**Which biaxial strain in the (010) plane gives Si2GeO6 (C222) the wanted minimum direct gap**

For Si2GeO6 (C222), we look for the biaxial strain in the (010) plane at which the minimum direct gap equals 4.47 eV to within 0.01 eV. Each run uses PBE+D3(BJ) in CP2K. Only the settings -2, -1, 0, +1 and +2 % can be computed, and the search is restricted to them.

The first run, at 0 %, gives 4.53 eV. This is too high, and one run does not show which way to go. A second run at +2 % gives 4.39 eV. A linear estimate from the last two runs puts the target near +0.9 %. We run at +1 %, the closest available setting, and obtain 4.47 eV. That meets the target of 4.47 eV within the tolerance. The search ends after three runs.